This section determines the strain along [111] under uniaxial stress for which GaN (zinc blende) attains a band gap of 3.578 eV, to within 0.006 eV, using PBE0@PBE calculations in GPAW 26.7.0. Before these calculations, the structures were relaxed with a different method, PBEsol. For this question, the available settings are 0, +0.5, +1 and +1.5 %. Runs at any setting in between cannot be made.

The initial run is made at 0 % and gives 3.658 eV.

With the first run at an extreme setting and its value too high, all remaining choices lay on one side. Of these, +1 % was taken next. Its result was 3.575 eV.

The value now agrees with the target of 3.578 eV within the tolerance, and the search is complete after two runs.

If the results are interpolated, the setting for exactly 3.578 eV comes out at roughly +0.964 %.